Question: what biaxial strain in the (001) plane gives BaYCuAgO5 (P4mm) a strain normal to the plane of 1.36 %, within 0.10 %? Runs at several settings with PBE in VASP answer it. Only the following settings can be run: -1, -0.5, +0.5 and +1 %.

Run 1 is at −0.5 %. It gives 0.65 %.

The value so far is too low. Since a crystal that is stretched in a plane usually gets thinner across it, the next setting should lie on the side that corrects this, so the next run uses −1 %. It gives 1.33 %.

Since this lies within the tolerance, the setting is accepted and the search ends.